This search goes through 12 crystals of three elements one at a time, calculating the density with LDA in VASP, until one reaches 7.1 g/cm³ within 0.2 g/cm³. The table lists the known mean atomic mass of every candidate.

```
candidate	mean atomic mass (u)
LiAl2Pd (Heusler)	41.8
Zn2TeSe (P3m1)	84.3
Al3RhRu2 (P4/mmm)	64.3
ZrCo6Ge6 (P6/mmm)	67.7
CaSn2O5 (Cmcm)	44.7
ZrIn3N4 (Pm-3m)	61.5
Si5SnC6 (C2)	27.6
Ge2Pb5C3 (R3m)	121.7
Ta3NbSi4 (Pmm2)	93.5
Bi2TeO2 (I4/mmm)	115.5
Ag2BC2 (I4/mmm)	50.1
TiTaIr2 (P4/mmm)	153.3
```

Going by earlier results for crystals of three elements, candidates with a higher mean atomic mass should mostly have a higher density, so the choice is made on that basis.

The search starts with CaSn2O5, giving 5.3 g/cm³. The result is below the target, so we moved to Al3RhRu2, whose mean atomic mass is higher at 64.3 u. It gives 8.3 g/cm³. The last two results, taken on a straight line, point to a mean atomic mass near 56.5 u. Next is ZrIn3N4, closest at 61.5 u. It gives 8.2 g/cm³. Too high. A lower mean atomic mass should help, so Ag2BC2 (50.1 u) comes next, giving 7.1 g/cm³. This meets the target of 7.1 g/cm³, so it is the crystal in question.